## Finding the share of Al replaced by Ga that gives Al (fcc) the wanted volume per atom

Our question is this: which share of Al replaced by Ga brings the volume per atom of Al (fcc) to 16.5 Å³, to within 0.1 Å³? To find out, we run calculations with r2SCAN in VASP. Only the settings 0, 12.5, 50, 75 and 100 % can be used for the runs, so we have to pick from this list.

The first run, at 0 %, gives 15.8 Å³. Here is what we know so far: the first run used the end of the range, and its value is too low. The remaining settings all lie on one side of it. Trying 12.5 % next, we get 16.0 Å³. If we draw a straight line through the last two results, it hits the target at about 44 %. We run the nearest available setting, 50 %, and get 16.5 Å³. This result is within the tolerance, and we are done after three runs.